The aim is a transverse strain of 0.173 % for Tl (hcp), with a tolerance of 0.050 %. The required strain along [0001] under uniaxial stress is located by a series of PET-OMat-S calculations in UPET. The settings considered here are restricted to -1, -0.5, +0.5 and +1 %.

Starting at +0.5 %, the calculation gives −0.283 %.

It is known that a crystal that is stretched in one direction usually shrinks across it. With the current value too low, the calculation was therefore repeated at −1 %, which yielded 0.402 %.

A linear estimate from the last two runs places the target near −0.50 %. The closest setting available is −0.5 %, and it yields 0.168 %.

With this value, the target of 0.173 % is met within the tolerance, so the search was ended after three runs.